For HfTiPb2O6 (P4/mmm), the question is which pressure yields a mean nearest-neighbour distance of 2.1069 Å within 0.0010 Å. Calculations with PBEsol, carried out in VASP, provide the answer. It should be kept in mind that the calculations were restricted to 0, 2, 4 and 8 GPa.

The first run, at 4 GPa, gives 2.1198 Å. The current value is too high, and the physics offers a clear guide here: pressure usually brings the atoms closer together. Following this, the search turns to 8 GPa, where the value is 2.1074 Å. That result is close enough to the target, so no further runs are needed. In total the search took two runs.